In this exercise, the biaxial strain in the (0001) plane is varied until the mean nearest-neighbour distance of WSe2 (P6_3/mmc) lies within 0.002 Å of 2.534 Å. The mean nearest-neighbour distance is calculated with r2SCAN+rVV10 in VASP. The settings that can be run are -1.2, 0, +1.2 and +2.4 %, and nothing in between.

The first run, at 0 %, gives 2.529 Å.

So far the result is too low, and it is known that stretching a crystal usually moves its atoms apart. The search therefore continues with +2.4 % and obtains 2.546 Å.

From a linear estimate based on the last two runs, the target lies near +0.7 %. The closest setting we can use is +1.2 %, giving 2.537 Å.

No setting meets the tolerance. The target of 2.534 Å lies between the results for 0 % and +1.2 %, two neighbouring settings, but neither is close enough. The closer one is +1.2 %, with 2.537 Å. A straight line between the two results reaches 2.534 Å at about +0.7 %.